One by one, 9 crystals that contain bromine can be calculated with r2SCAN in GPAW. The question is which of them has a band gap of 1.9 eV, within 0.2 eV. The table shows the formation energy for every candidate, taken from earlier calculations.

```
candidate            structure  formation energy (eV/atom)
RbBr                 rock salt                     −2.0941
Bi4Se4IBr3                  Pm                     −0.6577
Cs4CdPb3Br12             Im-3m                     −1.5950
Cs2PtBr6                 Fm-3m                     −1.3651
Cs2ZrI3Br3                 R3m                     −1.8512
Na4Br3F                  Pm-3m                     −2.0254
Na2BrN                   P-6m2                     −0.8742
Li2AgSbBr6               Fm-3m                     −0.8946
CsCaBr3       cubic perovskite                     −2.3728
```

Among crystals that contain bromine, a higher formation energy has mostly gone with a smaller band gap in earlier results, and the search uses this to pick candidates. For CsCaBr3, the first candidate, the result is 5.2 eV. That is too high, so the next candidate should have a higher formation energy: Cs2PtBr6, at −1.3651 eV/atom. It gives 1.6 eV. A linear estimate from the last two results points to a formation energy near −1.4491 eV/atom. The closest remaining candidate is Cs4CdPb3Br12, with −1.5950 eV/atom, and its result is 2.0 eV. This crystal meets the target, and the search stops here.